Calculations with PBEsol in the unnamed plane-wave code were run one candidate at a time to find which of 8 crystals of space group R-3 that contain selenium had an elastic constant C44 of 17 GPa, within 2 GPa.

Earlier calculations had given the formation energy for every candidate. The values were as follows.

| candidate | formation energy (eV/atom) |
|---|---|
| AlGaSe3 | −0.61 |
| MgHfSe3 | −1.23 |
| Mg6TeSeO12 | −2.09 |
| MgSnSe3 | −0.66 |
| Ba2SrRuSe6 | −1.06 |
| MgTiSe3 | −1.09 |
| MgGeSe3 | −0.52 |
| Mg3SeO6 | −2.01 |

For crystals of space group R-3 that contain selenium, earlier results had shown that the formation energy and the elastic constant C44 mostly moved in opposite directions, with a higher formation energy giving a lower elastic constant C44. We relied on this when choosing. The calculation for the first candidate, Mg3SeO6, gave 85 GPa. With the result too high, we chose MgSnSe3, whose formation energy of −0.66 eV/atom was higher. Its calculation gave 18 GPa. With this result close enough to 17 GPa, the search among the crystals was complete.